At which biaxial strain in the (001) plane does the Fermi velocity of TiRh (P4/mmm) reach 3.59 ×10⁵ m/s, within 0.02 ×10⁵ m/s? This section answers the question with AM05 calculations in ABINIT. The crystal structures were relaxed beforehand with r2SCAN, a different method from the one used for these calculations. The set of allowed settings is limited to -2, -1, 0, +1 and +2 %.

The first run, at 0 %, gives 3.56 ×10⁵ m/s.

We are below the target, but one run cannot tell us the direction. A second run at -1 % gives 3.65 ×10⁵ m/s.

Since -1 % and 0 % are neighbours and their results bracket 3.59 ×10⁵ m/s without either being close enough, no setting satisfies the tolerance. We report 0 % as the closest, with 3.56 ×10⁵ m/s, and note that linear interpolation gives about -0.3 % for the target.